This search looks for the strain along [0001] under uniaxial stress that gives NbW2CN2 (P-6m2) a mean nearest-neighbour distance of 2.179 Å. The tolerance is 0.001 Å. Each run uses PET-OMAD-S in UPET. Only -2.4, -1.2, 0, +1.2 and +2.4 % can be used. Other settings are not available for runs.

At -2.4 %, the first calculation gives 2.173 Å. So far the result is too low. Since stretching a crystal usually moves its atoms apart, the search moves to 0 %. That run gives 2.184 Å. A linear estimate from the last two runs points to about -1.1 %. The closest setting that can be used is -1.2 %. The result there is 2.179 Å. The target is met. The search ends here, after three runs.

Below is the full list of runs. The rows follow the order of the calculations.

| strain (%) | mean nearest-neighbour distance (Å) |
|---|---|
| -2.4 | 2.173 |
| 0 | 2.184 |
| -1.2 | 2.179 |